Among 14 crystals that contain germanium, the task is to find a crystal whose band gap is 0.501 eV to within 0.100 eV. The band gap is calculated with PBE, in VASP, candidate by candidate. All structures were relaxed with PBEsol before these calculations. Each candidate's mean atomic mass is known in advance:

| candidate | structure | mean atomic mass (u) |
|---|---|---|
| SiGeO4 | Imm2 | 27.45 |
| Ir5Si3Ge2 | P4/mmm | 119.06 |
| SiGe5Sn2 | I-42m | 78.58 |
| Si2GeSn | R3m | 61.88 |
| Si2GeSnO8 | P2/m | 31.29 |
| Cu6GeSn | Pmm2 | 71.58 |
| Ge3SnS4 | Cm | 58.10 |
| Au2GePbSe4 | I-4 | 123.71 |
| Si2GePbO8 | C2 | 38.67 |
| Ru2SiGe | P2_1 | 75.71 |
| Si5Ge7 | C2 | 54.07 |
| Si5Ge | Imm2 | 35.51 |
| PdPtSiGe | P2_1/m | 100.55 |
| Ta3Ru3SiGe2 | P-6 | 113.27 |

The choice is guided by earlier results for crystals that contain germanium: where the mean atomic mass is higher, the band gap is mostly smaller.

The first candidate is Ir5Si3Ge2, with a band gap of 0.000 eV. That is too low. The next candidate has a lower mean atomic mass: PdPtSiGe (100.55 u), which gives 0.000 eV. The last result is too low, so a crystal with a lower mean atomic mass comes next: SiGe5Sn2, at 78.58 u. It gives 0.000 eV. Below target. Next is Si2GeSn, whose mean atomic mass is lower, at 61.88 u. It returns 0.000 eV. As the value is below the target, Si5Ge7 is chosen next for its lower mean atomic mass of 54.07 u. It yields 0.530 eV. Close enough to 0.501 eV, so this crystal is the one looked for.